We look for the share of Ge replaced by Si that brings the band gap of MgGeN2 (Pna2_1) to 6.38 eV within 0.07 eV, calculating with PBE0@PBE in GPAW 26.7.0. Lattice and atomic positions were taken from an earlier relaxation carried out with LDA. The possible settings for a run are limited to 0, 25, 50, 75 and 100 %, so the answer has to be found among these values.

At 0 %, the starting point, the calculation gives 4.96 eV. At the outer end of the range, the first run fell short of the target. This leaves one direction open, and the protocol continues with 50 %. The value obtained there is 5.75 eV. The last two runs, joined by a straight line, point to roughly 90 %. The closest setting that can be used is 100 %, and it yields 6.39 eV. With this the target of 6.38 eV is met within the tolerance, and the search is complete.